The biaxial strain in the (110) plane at which SnO2 (rutile) attains a minimum direct gap of 0.67 eV, within 0.03 eV, is sought through calculations with PBEsol in Elk 10.4.9. The calculations use structures relaxed earlier with r2SCAN. The computed data cover only the settings 0, +1.2, +2.4 and +3.6 %.

The search starts at 0 %, with 0.92 eV. With the first run at the end of the range already too high, the remaining candidates lie on one side. Of these, +2.4 % comes next and gives 0.46 eV. By a straight line through the two latest runs, the target lies at about +1.3 %, so +1.2 % is next, giving 0.69 eV. This meets the target within the tolerance and concludes the search.